Which biaxial strain in the (001) plane gives SiGeO4 (Cmmm) a mean nearest-neighbour distance of 1.8133 Å? The tolerance is 0.0020 Å. Runs with PET-OMat-S+D3(BJ) in UPET settle this. The permitted settings are -3, -1.5, 0, +1.5 and +3 %. Runs at other settings are not possible.

The first run, at -1.5 %, gives 1.7993 Å. The result up to now is too low. The relevant fact is that stretching a crystal usually moves its atoms apart. This points toward +1.5 %. At +1.5 % the value is 1.8230 Å. A straight line through the last two runs reaches the target at about +0.3 %. The nearest available setting is 0 %. It gives 1.8134 Å. This value counts as a match for the target of 1.8133 Å. The search ends here.